# Crystals that contain aluminium with a specified effective electron mass

Target: effective electron mass = 0.10 mₑ ± 0.01 mₑ. Candidates: 9 crystals that contain aluminium. Method: WC in Elk, one candidate per run. Crystal structures were relaxed beforehand with PBEsol. Values of band gap for the candidates, from earlier calculations:

```
candidate           band gap (eV)
AlAs (zinc blende)          1.345
YAlN2 (R-3m)                0.599
AlIn3N4 (P-43m)             0.468
Al2AsP (R3m)                1.262
ScAlInN3 (P3m1)             1.640
Al3AsP2 (P3m1)              1.231
Al4Sb3As (P-43m)            0.742
ScAlGaN3 (P3m1)             1.307
AlB3N4 (P-43m)              3.492
```

Among crystals that contain aluminium, a larger band gap has in earlier results mostly gone with a larger effective electron mass. The choice of candidates follows this rule. Run 1: Al3AsP2, 0.32 mₑ. Too high. Next: AlIn3N4, with a smaller band gap (0.468 eV). Result: 0.07 mₑ. A linear estimate gives about 0.560 eV for the band gap required. Among the candidates not yet calculated, YAlN2 is closest at 0.599 eV. Its result is 0.31 mₑ. Outcome after three runs: no match. Expected range of band gap, from the results and the search rule: 0.468 eV to 0.599 eV. Untried candidates in this range: none. Closest result: AlIn3N4, at 0.07 mₑ.